Which of 14 crystals of two elements has a shear modulus of 20.75 GPa, within 4.00 GPa? We calculated the shear modulus one candidate at a time with PET-OMat-S in UPET 0.3.1.

The volume per atom of every candidate is available from earlier calculations and is collected here.

<table>
<tr><th>candidate</th><th>structure</th><th>volume per atom (Å³)</th></tr>
<tr><td>Zn3Pt2</td><td>P6_3/mmc</td><td>17.698</td></tr>
<tr><td>Co5Pd3</td><td>C2/m</td><td>12.740</td></tr>
<tr><td>ZrHf</td><td>WC type</td><td>22.902</td></tr>
<tr><td>YB6</td><td>Pm-3m</td><td>9.837</td></tr>
<tr><td>HfZn2</td><td>cubic Laves</td><td>16.523</td></tr>
<tr><td>CoRu</td><td>P4/nmm</td><td>12.387</td></tr>
<tr><td>CrPd4</td><td>I4/m</td><td>15.030</td></tr>
<tr><td>La3Pb</td><td>Cu3Au type</td><td>32.805</td></tr>
<tr><td>MoB</td><td>I4_1/amd</td><td>10.380</td></tr>
<tr><td>Al2Pt</td><td>I4/mcm</td><td>16.395</td></tr>
<tr><td>InP</td><td>rock salt</td><td>21.221</td></tr>
<tr><td>CoPt</td><td>P4/mmm</td><td>13.442</td></tr>
<tr><td>YRh</td><td>CsCl type</td><td>20.211</td></tr>
<tr><td>Si3Sn</td><td>Cmcm</td><td>23.701</td></tr>
</table>

For crystals of two elements, earlier results show a lower shear modulus mostly where the volume per atom is larger, so this trend guides the search.

A first calculation for HfZn2 yields a shear modulus of 65.03 GPa. The result exceeds the target, so the next choice was ZrHf, with its larger volume per atom of 22.902 Å³. It gives 48.05 GPa. This is too high, so we turned to a crystal with a larger volume per atom: Si3Sn, whose volume per atom is 23.701 Å³, gives 44.14 GPa. Since the result is too high, we chose La3Pb, whose volume per atom is larger at 32.805 Å³, and obtained 18.44 GPa. The target, 20.75 GPa, is thus matched within the tolerance, and the search ends with this crystal after four runs.